Calculations with LDA in CP2K, performed for one candidate at a time, were used to find which of 11 crystals of space group Amm2 that contain phosphorus has a mean nearest-neighbour distance of 2.586 Å, within 0.040 Å. For every candidate, the mean atomic mass is available beforehand, as listed below.

\begin{tabular}{lr}
\hline
candidate & mean atomic mass (u) \\
\hline
AlB5P6 & 22 \\
Al2In2SbP3 & 62 \\
Mg6SnP & 37 \\
InB5P3N3 & 25 \\
GaB5P3N3 & 22 \\
In8As5P3 & 87 \\
AlB5P3N3 & 18 \\
Al3B3PN5 & 18 \\
AlGa3P4 & 45 \\
Al2In2BiP3 & 73 \\
AlBP2 & 25 \\
\hline
\end{tabular}

In earlier results for crystals of space group Amm2 that contain phosphorus, those with a higher mean atomic mass were mostly found to have a larger mean nearest-neighbour distance, and the candidates were selected accordingly.

Starting with GaB5P3N3, we obtain a mean nearest-neighbour distance of 1.606 Å. Next, Al2In2BiP3 was chosen for its higher mean atomic mass of 73 u, since the previous value was too low. It yields 2.455 Å. From the last two results, a straight line meets the target at a mean atomic mass of roughly 81 u. Among those left, In8As5P3 is nearest with 87 u, and its result is 2.565 Å. No other candidates were needed, because this crystal meets the target of 2.586 Å within the tolerance.